The aim is a minimum direct gap of 1.197 eV for Sc2AlInN4 (Pmm2), within 0.010 eV. The biaxial strain in the (001) plane required is searched for with PBEsol in VASP 6.6.1. Calculations are available for -2.4, -1.6, -0.8 and 0 % only.

Starting at 0 %, a value of 1.433 eV is obtained.

Since the value at the extreme setting was already too high, the search is limited to the settings on one side. -0.8 % is tried next and gives 1.362 eV.

Linear estimation from the last two results gives about -2.66 %. At -2.4 %, the nearest setting available, 1.203 eV is obtained.

This meets the target: at -2.4 %, 1.203 eV is obtained, after three runs in all.

Each run described above is listed in the table, in order of execution.

| strain (%) | minimum direct gap (eV) |
|---|---|
| 0 | 1.433 |
| -0.8 | 1.362 |
| -2.4 | 1.203 |